Identifying, among crystals that contain oxygen, a crystal with a given elastic constant C13

Among 14 crystals that contain oxygen, a crystal with an elastic constant C13 of 48.2 GPa, within 4.0 GPa, was sought by calculating the elastic constant C13 of one candidate after another with AM05 in SIESTA 5.4.2.

For each candidate, the volume per atom had already been calculated. These values are as follows.

```
candidate,structure,volume per atom (Å³)
Bi2SeO2,I4/mmm,18.87
BaTiO3,R3m,12.89
Na3AgO2,R-3m,19.82
Ba2ScTaO6,P4/mmm,13.86
BAsO4,I-4,11.42
Sc2SeO2,I4/mmm,14.53
CaSnO3,R-3,13.68
NiO,R-3m,8.73
SnO2,rutile,12.61
Li2TaSbO6,R-3,10.77
La2O3,P-3m1,16.18
LiNbO3,R3c,10.69
GaCuO2,R-3m,11.02
ZrO2,P4_2/nmc,11.18
```

Earlier results for crystals that contain oxygen show that those with a larger volume per atom mostly have a lower elastic constant C13, and this trend guided the choice.

The search begins with LiNbO3, which gives 62.6 GPa. As the value is above the target, BAsO4 is chosen next for its larger volume per atom of 11.42 Å³, and it gives 47.8 GPa. Its result meets the target of 48.2 GPa within the tolerance, which identifies it as the crystal sought.